The aim was to find the shear strain between [010] and [001] that brings the minimum direct gap of La2Br3Cl3 (Pm) to 3.364 eV, within 0.005 eV. The calculations used PBEsol in VASP. The calculations are limited to 0, +1.8, +3.6 and +5.4 %.

The first run, at 0 %, gave 3.470 eV. Starting at the limit of the range, the first run gave too high a value. The remaining settings all lie on one side of it. Of these, +3.6 % comes next. Its run gives 3.409 eV. A straight line through the last two runs reaches the target at about +6.3 %. The nearest available setting is +5.4 %, which gave 3.361 eV. This meets the tolerance. In total, the search required three runs.